## Screening films that contain gold for a chosen value of the work function

Among 11 films that contain gold, we look for one with a work function of 4.64 eV, within 0.03 eV. Each candidate is calculated in turn, using PBEsol in GPAW.

Earlier calculations give the following values of mean nearest-neighbour distance for the candidates.

| candidate | crystal structure | film | mean nearest-neighbour distance (Å) |
|---|---|---|---|
| Hf2Au(110) | – | 9 Å, Au at the surface | 2.8623 |
| NiAuPdSn(11-20) | P3m1 | 6.0 Å | 2.5046 |
| LaAl3Au(100) | I4mm | 8.7 Å | 2.6939 |
| ScAu2(100) | I4/mmm | 7.0 Å | 2.7537 |
| Mn2Au5(100) | C2/m | 13.5 Å | 2.7480 |
| AuS(10-10) | wurtzite | 13.2 Å | 2.3687 |
| In4CuAu(100) | I422 | 10.2 Å | 2.7278 |
| BaAu2(11-20) | P6/mmm | 4.8 Å | 2.9566 |
| ZrAu2(110) | I4/mmm | 5.0 Å | 2.8349 |
| AlGaAu(11-20) | R-3m | 4.3 Å | 2.5835 |
| Ca3Au(010) | Pnma | 9.7 Å | 2.9893 |

For films that contain gold, previous results suggest that the work function is mostly smaller where the mean nearest-neighbour distance is larger. The choice is guided by this.

The first candidate is AlGaAu(11-20), with a work function of 4.48 eV.

The value is below the target, so we turn to a crystal with a smaller mean nearest-neighbour distance. For NiAuPdSn(11-20), at 2.5046 Å, the result is 4.65 eV.

This is the crystal we were looking for, and the search ends here.